This example shows how to search 10 crystals with the wurtzite structure for an estimated Vickers hardness of 57 GPa, to within 1 GPa, by calculating the estimated Vickers hardness of one candidate at a time with PET-MAD-S 1.6 in UPET. Earlier calculations give the formation energy for every candidate, as shown here.

| candidate | formation energy (eV/atom) |
|---|---|
| InAs | -0.3743 |
| AlN | -1.6490 |
| GaAs | -0.4317 |
| InSb | -0.2290 |
| BN | -1.3384 |
| InN | -0.1273 |
| BP | -0.4752 |
| GaN | -0.6765 |
| SiSn | 0.1734 |
| SiC | -0.3315 |

For crystals with the wurtzite structure, earlier results suggest that the estimated Vickers hardness is mostly lower where the formation energy is higher. This is our guide in choosing the next candidate.

We start with InAs, whose estimated Vickers hardness comes out as 4 GPa. We are below the target, so we go to BN, whose formation energy is lower at -1.3384 eV/atom. This gives 57 GPa. The answer is BN, with 57 GPa. It took two runs to get there.